We search 12 films that contain zinc for an ionisation energy of 5.6 eV within 0.1 eV, running PBE in the unnamed code on one candidate after another. The table below lists the mean nearest-neighbour distance of each candidate from earlier calculations.

<table>
<tr><th>candidate</th><th>crystal structure</th><th>film</th><th>mean nearest-neighbour distance (Å)</th></tr>
<tr><td>ZnSnO3(001)</td><td>C2/m</td><td>22.9 Å</td><td>1.9927</td></tr>
<tr><td>Zn2SeS(11-20)</td><td>P3m1</td><td>4.0 Å</td><td>2.3138</td></tr>
<tr><td>ZnBe3Te2S2(11-20)</td><td>R3m</td><td>3.8 Å</td><td>2.1733</td></tr>
<tr><td>ZnCd4Te5(100)</td><td>Imm2</td><td>4.6 Å</td><td>2.7152</td></tr>
<tr><td>ZnSe(11-20)</td><td>wurtzite</td><td>6.1 Å</td><td>2.4230</td></tr>
<tr><td>Zn2Cd3S5(010)</td><td>Cm</td><td>6.0 Å</td><td>2.3892</td></tr>
<tr><td>Zn3GeO4(11-20)</td><td>R3m</td><td>5.1 Å</td><td>1.8993</td></tr>
<tr><td>Mg3ZnO4(11-20)</td><td>R-3m</td><td>4.5 Å</td><td>2.0511</td></tr>
<tr><td>ZnCdSe2(11-20)</td><td>R3m</td><td>12.6 Å</td><td>2.5029</td></tr>
<tr><td>CeZnAgAs2(11-20)</td><td>P3m1</td><td>6.5 Å</td><td>2.6191</td></tr>
<tr><td>ZnHg2TeS2(100)</td><td>Imm2</td><td>4.3 Å</td><td>2.4142</td></tr>
<tr><td>InGaZnO4(11-20)</td><td>R3m</td><td>8.4 Å</td><td>1.9667</td></tr>
</table>

The choice draws on earlier results for films that contain zinc: where the mean nearest-neighbour distance is larger, the ionisation energy is mostly lower. The search begins with ZnSe(11-20). Its ionisation energy comes out at 5.9 eV. Above target. Next comes ZnCdSe2(11-20), with a larger mean nearest-neighbour distance (2.5029 Å), and the result is 5.7 eV. That value meets the target, which identifies this crystal and ends the search.